# Cs2AgSbI6 (P4/mmm): setting the lattice parameter c by pressure

For Cs2AgSbI6 (P4/mmm), the pressure is varied until the lattice parameter c reaches 11.560 Å, within 0.070 Å. Each value comes from PBE in Quantum ESPRESSO. Settings available for runs: 0, 2, 4 and 6 GPa. Intermediate values are not covered.

The search begins at 6 GPa, with a result of 11.216 Å. The current result is too low, and pressure usually shortens the lattice parameters. The search therefore moves to 4 GPa and obtains 11.422 Å. From a linear estimate the target lies at about 2.7 GPa. Running at the nearest setting, 2 GPa, yields 11.761 Å. Between 2 GPa and 4 GPa there is no further setting, and the target 11.560 Å lies between their results. Neither is within the tolerance. The closest result is 11.422 Å, from 4 GPa. Interpolating linearly, the target would be met at about 3.2 GPa.